## Which pressure brings MgVAsO6 (Cm) to the wanted lattice parameter c?

The task is to find the pressure that brings the lattice parameter c of MgVAsO6 (Cm) to 6.514 Å, within 0.009 Å. Calculations with r2SCAN in VASP 6.6.1 answer it. We restrict the search to 0, 1.5, 3 and 4.5 GPa, since the setup allows runs at these settings only.

Our first run uses 0 GPa and returns 6.579 Å. The last run leaves the value too high. It is known that pressure usually shortens the lattice parameters. Accordingly, the next run takes 3 GPa, giving 6.509 Å. The search ends here: 3 GPa gives 6.509 Å, which meets the target. By interpolation, the setting for exactly 6.514 Å is about 2.79 GPa.